### Finding a crystal with a target volume per atom among crystals of space group P6_3/mmc

Among 13 crystals of space group P6_3/mmc, we look for one whose volume per atom comes to 20.645 Å³, with a tolerance of 0.600 Å³. We compute the volume per atom candidate by candidate, using PBEsol in GPAW.

The following table gives the mean atomic mass for each candidate, which is known before the search.

| candidate | mean atomic mass (u) |
|---|---|
| Zr2Al | 70 |
| CuS | 48 |
| AuSiB | 79 |
| VBe2 | 23 |
| BaLiBi | 118 |
| Cd | 112 |
| ZrCd2 | 105 |
| Ti2SnC | 57 |
| GaAu2 | 155 |
| ScAuO2 | 68 |
| BaLiAs | 73 |
| Co2Ge | 63 |
| AgPbB | 109 |

For crystals of space group P6_3/mmc, earlier results link a higher mean atomic mass to a larger volume per atom in most cases, and this guides the choice. For the first candidate, VBe2, we obtain 9.579 Å³. With the result below the target, we turn to a higher mean atomic mass. The candidate AuSiB has a mean atomic mass of 79 u and gives 13.810 Å³. The value falls short of the target. We therefore try BaLiBi, which has a higher mean atomic mass of 118 u, and obtain 32.421 Å³. We fit a straight line to the last two results and obtain a mean atomic mass of about 93 u for the target. The closest remaining candidate, ZrCd2 with 105 u, gives 20.284 Å³. The search stops here, after four runs, because this crystal meets the target closely enough.